The aim is to find the biaxial strain in the (001) plane at which the effective electron mass of Ba2SrTi3O9 (Cm) reaches 1.268 mₑ, within 0.010 mₑ. Calculations with PBE in VASP 6.6.1 are used. Calculations are available only at -1, -0.5, 0 and +0.5 %.

The run at 0 % comes first and gives 1.209 mₑ.

This is too low, and one run does not show which way to go. A second run at -1 % gives 1.058 mₑ.

A straight line through the last two runs reaches the target at about +0.39 %. The nearest available setting, +0.5 %, gives 1.264 mₑ.

The result is within tolerance, which ends the search after three runs.